**Finding a given surface energy among films that contain tin**

Which of 11 films that contain tin has a surface energy of 0.775 J/m² within 0.020 J/m²? Candidates calculated in turn with r2SCAN using the unnamed code.

Earlier calculations give the following mean nearest-neighbour distance for the candidates.

```
candidate	crystal structure	film	mean nearest-neighbour distance (Å)
SiSn2Pb(11-20)	R3m	4.5 Å	2.7663
Ni3Sn3Bi(010)	Cm	8.2 Å	2.5657
CoSn2(101)	I4/mcm	6.1 Å	2.5819
AuPtSn8(010)	C222	17.6 Å	2.7877
Cu2Sn3(0001)	P6_3/mmc	18.8 Å	2.6344
SnPb3O6(11-20)	R-3	11.9 Å	2.1128
SnPbO3(110)	Cmcm	6.2 Å	2.0734
BeCdSn2P4(100)	I-4	5.7 Å	2.2931
LaGeSn(100)	I-4m2	8.7 Å	2.8215
Ni3Sn2(001)	Pnma	16.4 Å	2.5119
GeSnSeS(11-20)	R3m	8.0 Å	2.5455
```

Among films that contain tin, those with a larger mean nearest-neighbour distance have mostly had a lower surface energy in earlier results, so the search uses mean nearest-neighbour distance as a guide.

Began with Ni3Sn3Bi(010), which gives 0.980 J/m². Too high, so the search moves to a larger mean nearest-neighbour distance. SiSn2Pb(11-20), with 2.7663 Å, gives 0.588 J/m². A line through the last two points gives mean nearest-neighbour distance near 2.6706 Å. Cu2Sn3(0001), at 2.6344 Å, is nearest. Result 0.612 J/m². Below target, so smaller mean nearest-neighbour distance next: CoSn2(101), mean nearest-neighbour distance 2.5819 Å, gives 0.786 J/m². This crystal fits. No further candidates checked.